The target here is a mean nearest-neighbour distance of 2.463 Å for VSi2 (Fddd), accepted within 0.001 Å. Runs at different values of the biaxial strain in the (100) plane are calculated with SevenNet-l3i5 in SevenNet until one meets it. Runs are available only at the following settings: -1.5, -1, -0.5 and 0 %.

A first run is made at -0.5 %. It gives 2.476 Å. The next setting follows from the fact that stretching a crystal usually moves its atoms apart. Since the value so far is too high, the run is made at -1 %, and the result is 2.469 Å. From the last two runs, a linear estimate puts the target at about -1.43 %. The run is made at -1.5 %, the nearest available setting, and gives 2.463 Å. That is close enough to the target of 2.463 Å, and the search stops after three runs.